The question is which of 13 crystals that contain arsenic has a formation energy of −0.570 eV/atom, within 0.030 eV/atom. The formation energy is calculated with PBE+D3 in SIESTA 5.4.2, one candidate at a time. For each candidate, the volume per atom is known from earlier work. The table lists them.

| candidate | volume per atom (Å³) |
|---|---|
| Mg8As4Br3Cl (R-3m) | 22.643 |
| Ga4SbAsP2 (Cm) | 23.707 |
| In2AsP (P-4m2) | 27.772 |
| K4ZnAsP (R3m) | 35.070 |
| Ga3In2As5 (C2) | 25.874 |
| Al3SbAsP (Imm2) | 24.531 |
| In4SbAsP2 (Cm) | 29.394 |
| Ga5AsP4 (I-4) | 21.445 |
| Al3InAs4 (P-43m) | 24.777 |
| Al2SbAs (P3m1) | 26.712 |
| Li4AsH (I4_1/a) | 14.432 |
| Na6AsPS8 (P-4) | 21.474 |
| Ga5SbAs4 (Cm) | 24.871 |

A rule of thumb from earlier work on crystals that contain arsenic: where the volume per atom is larger, the formation energy is mostly higher. This guides the choice here.

The first candidate is Ga5SbAs4, and its formation energy comes out at −0.316 eV/atom. That is too high, so the next candidate should have a smaller volume per atom: Ga5AsP4, with 21.445 Å³. It gives −0.425 eV/atom. Fitting a straight line to the last two results gives a volume per atom of about 16.887 Å³. The remaining candidate closest to that is Li4AsH (14.432 Å³), and it comes out at −0.590 eV/atom. So this crystal is the one, found after three runs.